## Sc2GaIn3N6 (P4mm): dependence of the uniaxial stress on strain along [001] under uniaxial stress

Target: a uniaxial stress of 2.042 GPa (tolerance 0.500 GPa) for Sc2GaIn3N6 (P4mm), adjusted through the strain along [001] under uniaxial stress. Method: PET-OMAD-S, UPET 0.3.1. Within this data set, the setting takes the values -2.4, -1.2, +1.2 and +2.4 % only.

The first run, at -1.2 %, gives -2.687 GPa. The value obtained so far is too low, and more stretching needs more tensile stress. The search therefore moved to +2.4 %, where the result is 3.681 GPa.

The last two results, connected by a straight line, meet the target at about +1.5 %. At +1.2 %, the closest available setting, the result is 1.994 GPa. With this result inside the tolerance, the search is complete. It required three runs.